Target isotopically pure lattice thermal conductivity at 300 K of Li2Se (antifluorite): search over the biaxial strain in the (111) plane

This search seeks the biaxial strain in the (111) plane for which the isotopically pure lattice thermal conductivity at 300 K of Li2Se (antifluorite) equals 11.33 W/(m K) within 0.20 W/(m K). All runs are PET-OMat-S calculations in UPET 0.3.1. Only the settings -2, -1, 0, +1 and +2 % are available for calculation.

The search starts at 0 %, which gives 9.26 W/(m K). This is below the target. Since one run gives no direction, a second is made at -1 %. The result is 10.43 W/(m K). A straight line through the last two runs reaches the target at about -1.8 %. The nearest available setting is -2 %, which gives 11.37 W/(m K). This is within the tolerance. The search is complete.

All runs described above are collected in the following table in chronological order.

```
strain (%)	lattice thermal conductivity at 300 K, single isotopes (W/(m K))
0	9.26
-1	10.43
-2	11.37
```